Here is how I found the share of In replaced by Ga at which ScIn3O6 (R3) has a Debye temperature of 478.9 K, to within 6.0 K. All runs were done with PBE in VASP. The settings open to us are 0, 33.3, 66.7 and 100 %, and no other values can be run.

The first run, at 66.7 %, gave 511.7 K. The value was too high. A single run says nothing about the direction, so the second run went to 100 %, where the result was 572.7 K. A linear estimate from the last two runs gives roughly 49 %, and since 33.3 % is the nearest available setting, I ran that and obtained 480.5 K. Since this lies within the tolerance, the search was complete after three runs.